Calculations with r2SCAN in GPAW 26.7.0 were run on one candidate at a time to find which of 15 crystals that contain cadmium had a formation energy of -0.6811 eV/atom, within 0.0400 eV/atom.

The table below gives the known mean atomic mass of each candidate.

| candidate | structure | mean atomic mass (u) |
|---|---|---|
| CdSnTeSe | Ima2 | 109 |
| Mg3ZnCd4Te5Se3 | Pm | 91 |
| BaCdPF | P4/nmm | 75 |
| GaInCdTe4 | P222 | 115 |
| MgCdSe2 | P-6m2 | 74 |
| Cd8Te5Se3 | Pm | 111 |
| ZnCdO2 | Pmc2_1 | 52 |
| CdAu2SnS4 | I-42m | 94 |
| Cd3Te2S | Cm | 104 |
| Cd7Pb | P4/mmm | 124 |
| ZnCdHgS3 | Cm | 79 |
| In2CdS4 | Aem2 | 67 |
| CdPb3Se4 | C2/m | 131 |
| In2CdSe4 | P-42m | 94 |
| ZnCd5Te6 | P31m | 116 |

Candidates were picked using a trend seen in earlier results for crystals that contain cadmium, where those with a higher mean atomic mass mostly showed a higher formation energy.

1. ZnCd5Te6 was calculated first and gave -0.5595 eV/atom.
2. The value was too high. The search moved to a lower mean atomic mass with Cd8Te5Se3 (111 u), which gave -0.6197 eV/atom.
3. A straight line through the last two results put the target at a mean atomic mass of about 106 u. Of the remaining candidates, Cd3Te2S came nearest, with 104 u, and it gave -0.6135 eV/atom.
4. With Cd3Te2S, the value went the wrong way despite the rule of thumb, so mean atomic mass was not the only factor. The search was continued. Since the last result exceeded the target, CdAu2SnS4 was tried next, as its mean atomic mass of 94 u was lower. It gave -0.2913 eV/atom.
5. Against the rule of thumb, the value for CdAu2SnS4 lay further from the target, so mean atomic mass was not all that counted. More candidates followed. Being too high, the value called for a crystal with a lower mean atomic mass. MgCdSe2, at 74 u, was chosen and gave -1.0258 eV/atom.
6. The last two results, joined by a straight line, suggested a mean atomic mass of about 83 u. The next run was therefore for ZnCdHgS3, at 79 u, and gave -0.6831 eV/atom.

The tolerance was met with this crystal, and the search ended.